The question here is which share of Se replaced by As gives Zn3Hg2PbSe6 (Cm) a maximum gap near the Fermi level of 0.851 eV, within 0.020 eV, and we settled it with r2SCAN calculations in the unnamed code. All structures were relaxed with PBE before these calculations. Calculations are available only at 0, 5.56, 8.33 and 16.67 %, so the answer is limited to these settings.

We started at 5.56 %, which gives 1.254 eV.

Since the value is too high and one run cannot tell which way to go, we checked 0 % as well and found 1.289 eV.

That step went the wrong way, so we moved to 8.33 %, on the other side, which gives 1.172 eV.

The change was in the right direction but too small, and the next run, at 16.67 %, goes further. It gives 0.858 eV.

This lies within the tolerance around the target of 0.851 eV, so the search ends after four runs.